Which of 11 crystals of four elements has a maximum zone-centre phonon frequency without LO shift of 771.43 cm⁻¹, within 20.00 cm⁻¹? I calculated the maximum zone-centre phonon frequency without LO shift with PBE+D3(BJ) in CP2K 2026.2, one candidate at a time. I started from earlier calculations, which provide the volume per atom of every candidate, as listed below.

```
candidate    structure  volume per atom (Å³)
In2CuSbS2        I-4m2                 25.44
ZnHgBiI           P3m1                 36.11
RbPbIBr2        P4/mmm                 43.92
KInSn2O6        P4/mmm                 13.49
Cs2Pb2I3Cl3      P-4m2                 44.32
AlInAsP            R3m                 24.23
AlGa2InAs4       P-4m2                 24.43
Al2GaAsN2         P3m1                 13.74
RbKSn2I6        P4/mmm                 47.82
LiAlPbAs2         Pmmm                 25.21
RbGeIBr2        P4/mmm                 35.38
```

Earlier results offer a useful hint for crystals of four elements. Those with a larger volume per atom mostly have a lower maximum zone-centre phonon frequency without LO shift, so I chose with that in mind.

1. I began with LiAlPbAs2 and got 345.03 cm⁻¹.
2. Since the value is too low, I chose KInSn2O6, with a volume per atom of 13.49 Å³, which is smaller. The result is 779.12 cm⁻¹.

At 779.12 cm⁻¹, KInSn2O6 hits the target. I needed two runs to get there.